Which of these 15 crystals of space group I-42d that contain arsenic has a maximum zone-centre phonon frequency without LO shift of 551 cm⁻¹, within 20 cm⁻¹? We calculate the maximum zone-centre phonon frequency without LO shift one candidate at a time, using PBEsol in VASP 6.6.1. For every candidate, the mean atomic mass is known in advance. It is given below.

```
candidate  mean atomic mass (u)
SrSiAs2                   66.39
CdGeAs2                   83.72
GaAlAs2                   61.64
BSi2As                    35.48
Ga2AsP                    61.34
CaSiAs2                   54.50
MgSiAs2                   50.56
BeSnAs2                   69.39
CuAsN2                    41.62
In2BiAs                  128.39
GePbAs2                  107.42
ZnGeAs2                   71.96
BeSiAs2                   46.74
ZnSiAs2                   60.83
MgGeAs2                   61.69
```

For crystals of space group I-42d that contain arsenic, earlier results show a trend: those with a higher mean atomic mass mostly have a lower maximum zone-centre phonon frequency without LO shift. The search uses this.

First candidate: CaSiAs2. Its maximum zone-centre phonon frequency without LO shift is 412 cm⁻¹.

The value falls short. A crystal with a lower mean atomic mass should help. CuAsN2, at 41.62 u, gives 704 cm⁻¹.

A straight line through the last two results puts the target at a mean atomic mass of about 48.37 u. Of those left, BeSiAs2 comes nearest (46.74 u). It gives 559 cm⁻¹.

This is the crystal that was looked for. The search ends after three runs.